### Biaxial strain in the (001) plane as a control on the in-plane stress of Ba2SnPbO6 (Fm-3m)

This search targets an in-plane stress of -4.727 GPa, within 0.700 GPa, for Ba2SnPbO6 (Fm-3m). The variable is the biaxial strain in the (001) plane, and PET-MAD-S 1.6+D3(BJ) calculations in UPET supply each value. We restrict the runs to -2, -1, +1 and +2 %, and no intermediate settings are computed.

A first run at -1 % returns -3.209 GPa. The search now has a value that is too high. Because more stretching needs more tensile stress, it turns to -2 %, and this run produces -6.659 GPa. The neighbouring settings -2 % and -1 % give results on either side of -4.727 GPa, but neither falls within the tolerance. The closer of the two is -1 %, with -3.209 GPa. A straight line between the two results reaches the target at about -1.4 %.